We want the density of CaSe (rock salt) to come to 8.28 g/cm³, within 0.20 g/cm³, by changing the share of Ca replaced by Pb. Calculations with PBEsol in VASP 6.6.1 show when it does. Keep in mind that runs can be done at 0, 25, 50, 75 and 100 % and nowhere in between.

A first run at 0 % gives 3.90 g/cm³. The first result, taken at an end of the range, was too low. That leaves settings on one side only, so we go on with 25 %, which yields 5.09 g/cm³. Draw a straight line through the last two results: it hits the target near 92 %. The nearest setting we can use is 100 %, and it gives 8.36 g/cm³. That is close enough to the target of 8.28 g/cm³, and we are done after three runs.